# Finding the strain along [001] under uniaxial stress that gives SiGeO4 (I4_1md) a chosen transverse strain

We look for the strain along [001] under uniaxial stress that gives SiGeO4 (I4_1md) a transverse strain of −0.353 %, to within 0.070 %. Each run is an r2SCAN calculation in the unnamed plane-wave code. The choice of settings is fixed. Calculations can be done at -2, -1, +1 and +2 %, and at no other values.

The search begins at −2 %, with a result of 0.675 %. Our value is too high. Because a crystal that is stretched in one direction usually shrinks across it, the search moves toward +1 %. That run gives −0.326 %. Close enough. The target of −0.353 % is reached, and the search ends after two runs.